At which share of Pb replaced by Zn does the extinction coefficient at 193 nm of PbSe (rock salt) come to 1.29, within 0.04? This is determined here with optB88-vdW calculations carried out in VASP 6.6.1. The crystal structures used here had been relaxed beforehand with r2SCAN. Only the settings 0, 25, 50, 75 and 100 % are available for the runs.

The initial run is made at 75 % and gives 1.83. Because the result is too high and a single run cannot reveal the direction to take, a further calculation follows at 25 %. It gives 1.48. The direction of the last step was right, but its size was not sufficient. At 0 %, further along, the calculation gives 1.29. With this result the target of 1.29 is met within the tolerance, and the search ends.

The runs discussed so far are summarised in the table below, which keeps the order in which they were performed.

| share replaced (%) | extinction coefficient at 193 nm |
|---|---|
| 75 | 1.83 |
| 25 | 1.48 |
| 0 | 1.29 |